We now ask at which pressure the elastic constant C12 of Os (hcp) reaches 251.3 GPa, to within 1.0 GPa, and we answer this with calculations using PBEsol in Quantum ESPRESSO. We should keep in mind that runs are possible only at 0, 1.5, 3 and 6 GPa.

At 0 GPa, the first calculation gives a value of 244.2 GPa. A value that is too low at an end of the range tells us which way to go, since settings exist on one side only. The next step is 3 GPa, and this run gives 254.6 GPa.

If we draw a straight line through the last two results, it meets the target at roughly 2.0 GPa. We therefore run at 1.5 GPa, the closest setting available, and obtain 249.3 GPa. Between the neighbouring settings 1.5 GPa and 3 GPa the result passes through the target of 251.3 GPa, but neither of them lands within the tolerance. The best we can offer is 1.5 GPa, at 249.3 GPa. A straight line through the two results suggests that the target corresponds to roughly 2.1 GPa.